## Finding the biaxial strain in the (110) plane that gives Ba2TiSnO6 (P4/mmm) the wanted density

Problem: at which biaxial strain in the (110) plane does the density of Ba2TiSnO6 (P4/mmm) reach 6.62 g/cm³, to within 0.02 g/cm³? We answer this with PBEsol calculations in VASP. Keep in mind that calculations are available only at -2, -1, 0, +1 and +2 %, so the answer has to be one of these settings.

A first run at 0 % gives 6.72 g/cm³. So far the result is too high. Recall that stretching a crystal usually lowers its density. Following that, we try +2 % next and obtain 6.54 g/cm³. Fitting a straight line to the last two results suggests +1.1 %. Rounding to the nearest available setting, we run +1 % and get 6.63 g/cm³. That is within the tolerance, which ends the search after three runs.